V2O3 (R-3m): setting the in-plane stress by changing the biaxial strain in the (0001) plane

At which biaxial strain in the (0001) plane does the in-plane stress of V2O3 (R-3m) reach -2.3 GPa, within 0.5 GPa? Calculations with PET-MAD-S 1.6 in UPET 0.3.1 answer this. Only the values -1.6, -0.8, +0.8 and +1.6 % can be sampled in the calculations.

A first run at +1.6 % yields 5.3 GPa. The value so far is too high. We know that more stretching needs more tensile stress. The next run therefore used +0.8 %. It gave 2.5 GPa. From a straight line through the last two points, the target lies at about -0.57 %. The run at -0.8 % gives -2.6 GPa. This meets the target of -2.3 GPa within the tolerance. The search ends.